Which of the films with (110) faces has the ionisation energy we want

We're looking through 10 films with (110) faces for an ionisation energy of 6.76 eV, with a tolerance of 0.09 eV. The ionisation energy of each candidate is calculated with WC in PySCF 2.15.1 as we go. One thing to keep in mind is that the structures were relaxed beforehand with a different method, PBE. Here is the band gap for every candidate, taken from earlier calculations:

```
candidate      crystal structure                     film  band gap (eV)
Li2S(110)           antifluorite                    4.0 Å            3.6
Zn3Se2S(110)                   –   12 Å, S at the surface            1.5
In3SbP2(110)                   –  13 Å, Sb at the surface            0.3
PbTe(110)              rock salt                   11.6 Å            0.3
InAs(110)            zinc blende                    8.7 Å            0.8
CsKSnCl6(110)              F-43m                   14.9 Å            2.6
Zn3TeSe2(110)                  –  12 Å, Te at the surface            1.3
BN(110)              zinc blende                    9.0 Å            2.3
ZnSe(110)                      –  12 Å, Se at the surface            1.6
InP(110)                       –   13 Å, P at the surface            0.9
```

We can lean on earlier results here. For films with (110) faces, a larger band gap mostly comes with a higher ionisation energy.

1. We start with ZnSe(110), whose ionisation energy comes out as 5.59 eV.
2. This undershoots. The search turns to CsKSnCl6(110), whose band gap is larger at 2.6 eV. The result is 7.23 eV.
3. Taking a straight line through the last two results, the target lands at a band gap near 2.3 eV, so we try BN(110), at 2.3 eV, and get 6.81 eV.

Finally, BN(110) comes out at 6.81 eV, close enough to 6.76 eV, and we stop after three runs.